Which thickness of a film with (001) faces brings the electron affinity of YN (rock salt) to 3.42 eV, within 0.01 eV? The answer is sought with LDA in GPAW 26.7.0. Calculations are available only at the following settings: 7.2, 9.6, 12.1 and 14.5 Å.

The search begins at 9.6 Å, with a result of 3.33 eV. This is too low, and one run does not show which way to go. A second run at 7.2 Å gives 3.25 eV. The result moved the wrong way, so the next run is at 14.5 Å, on the other side. It yields 3.46 eV. The runs at 9.6 Å and 14.5 Å lie on either side of the target. At 12.1 Å, in between, we obtain 3.42 eV. The search is complete, since the result now meets the target of 3.42 eV within the tolerance. It used four runs.